Crystals that contain zinc: identification of a crystal with a specified formation energy

Task: among 15 crystals that contain zinc, find one with a formation energy of -0.671 eV/atom ± 0.070 eV/atom. Candidates are calculated one by one with r2SCAN in VASP 6.6.1.

For reference, the mean nearest-neighbour distance of each candidate, known from previous calculations, is tabulated here.

| candidate | structure | mean nearest-neighbour distance (Å) |
|---|---|---|
| ZnCdSiGeO6 | Pc | 1.876 |
| Zn2Pb3Se2S3 | Cm | 2.491 |
| ZnGe3O7 | C2 | 1.776 |
| Zn4Se3S | Cm | 2.392 |
| HfZnN2 | R-3m | 2.210 |
| MgZr2ZnO6 | Cm | 2.046 |
| ZnPb2Te2Se | I4mm | 2.821 |
| Ba2ZnWSe6 | Fm-3m | 2.732 |
| CaZn2O3 | I-4m2 | 2.033 |
| Ca3ZnSe4 | Pm-3m | 2.911 |
| Zn2BeS3 | P3m1 | 2.216 |
| Zn2CdHgS4 | P3m1 | 2.408 |
| ZnCd2HgTe4 | Pm | 2.749 |
| ZnCdSn2As4 | I-4 | 2.537 |
| MgZn3Bi2S | P4/mmm | 2.734 |

The selection was guided by earlier results for crystals that contain zinc, according to which those with a larger mean nearest-neighbour distance mostly have a higher formation energy.

For CaZn2O3, taken first, the formation energy is found to be -2.060 eV/atom. Too low. Next is ZnCdSn2As4, whose mean nearest-neighbour distance is larger (2.537 Å). Result: -0.232 eV/atom. A straight line through the last two results puts the target at a mean nearest-neighbour distance of about 2.416 Å. Of those left, Zn2CdHgS4 comes nearest (2.408 Å) and gives -0.700 eV/atom. This crystal is the one sought, and the search ends here.